**Biaxial strain in the (110) plane as a route to a target volume per atom in TiSiO4 (I-4)**

For TiSiO4 (I-4), the aim is a volume per atom of 19.96 Å³, within 0.01 Å³, and the biaxial strain in the (110) plane needed for it is sought through calculations with rigid-ion Morse in LAMMPS 22 Jul 2025. Runs could be performed at -0.5, 0, +0.5 and +1 % and at no other settings.

Starting at 0 %, the value obtained is 20.02 Å³. Here the value was too high, and stretching a crystal usually gives it more volume. The next setting chosen on that basis was -0.5 %, giving 19.96 Å³. Since this is within the tolerance of the target value, the search was complete after two runs.